It was to be found at which share of Ge replaced by Sn the lattice parameter c of SiGe3O8 (C2) comes to 7.6036 Å, within 0.0400 Å. For this, calculations were run with PBE in VASP. Calculations are restricted to the settings 0, 33.3, 66.7 and 100 %, and no others can be run.

The search was started at 100 %, where 8.1451 Å was obtained.

Since the first run already used an extreme setting and its value came out too high, the search could only continue in one direction. The next run was made at 33.3 %, which gave 7.5168 Å.

The results at 33.3 % and 100 % lie on either side of the target. A run at 66.7 %, in between, gave 7.7124 Å.

Neither 33.3 % nor 66.7 % gives a result within the tolerance, although the target of 7.6036 Å lies between their results and no available setting lies between them. The closest value, 7.5168 Å, was obtained with 33.3 %. The target would be reached at about 48 % on a straight line between the two.